Which of 12 crystals of two elements has a density of 10.3 g/cm³, within 0.2 g/cm³? To answer this, PBE calculations in VASP were run for one candidate at a time. Known values of the mean atomic mass for the candidates were as follows.

```
candidate,mean atomic mass (u)
SiF5 (P6/mmm),20.5
WSb2 (CdI2 type),142.5
Ho3N (P4/mmm),127.2
SiSb2 (Pnnm),90.5
RbCu3 (Cu3Au type),69.0
BSe (I4/mcm),44.9
CuS3 (P4/mmm),39.9
Si2Ge (R3m),42.9
HfAs3 (Im-3m),100.8
Si2Ge3 (P4_2/mnm),54.8
Cu3O2 (P-3m1),44.5
CsBr2 (R-3m),97.6
```

For crystals of two elements, earlier results indicated that the density was mostly higher when the mean atomic mass was higher. Candidates were picked on that basis. The search began with Cu3O2, which gave 7.2 g/cm³. Below target, so the search moved to a higher mean atomic mass: CsBr2 (97.6 u) gave 3.2 g/cm³. Against expectation, CsBr2 moved the result away from the target, showing that the mean atomic mass did not account for everything. The search continued. Since the value fell short of the target, WSb2 was chosen for its higher mean atomic mass of 142.5 u. Its result was 10.2 g/cm³. It matched 10.3 g/cm³ within the tolerance, which identified it as the crystal looked for. The search took three runs.